The question is at which share of Ge replaced by Sn the lattice parameter c of SiGe3O8 (P2/m) reaches 8.7880 Å, within 0.0300 Å. I answered it with PBEsol calculations in GPAW. The settings available to me are 0, 33.3, 66.7 and 100 %, and nothing in between.

Starting at 66.7 %, I got 9.1056 Å.

The value is above the target. With a single run the direction is unclear, so I tried 0 %. That gives 8.7706 Å.

That is close enough to the target of 8.7880 Å, and I stopped there.

By interpolation between the runs, 8.7880 Å falls at about 3.5 %.